The task is to determine the pressure that brings the minimum direct gap of SnPbO3 (cubic perovskite) to 3.882 eV within 0.050 eV. All runs use G0W0@PBE in VASP. The crystal structures were relaxed beforehand with a different method, PBE. Runs are available only at the following settings: 0, 3, 6 and 9 GPa.

Run 1 at 0 GPa: 3.280 eV. Result of the first run, made at an extreme setting: too low. This leaves settings on one side only. 3 GPa is run next and gives 3.606 eV. By a linear estimate, the target lies at about 5.5 GPa. Running at the nearest available setting, 6 GPa, gives 3.914 eV. This is within tolerance of the target, and the search ends.